Question: which biaxial strain in the (111) plane gives AsTe (rock salt) a volume per atom of 24.92 Å³, to within 0.01 Å³? Runs with Quantum ESPRESSO at the PBEsol level settle it. Runs are available only at -1, -0.5, 0, +0.5 and +1 %.

Starting at 0 %, we obtain 24.97 Å³. The current value is too high. Stretching a crystal usually gives it more volume, so -0.5 % is the next choice, and it gives 24.92 Å³. The target, 24.92 Å³, is met within tolerance, and the search ends.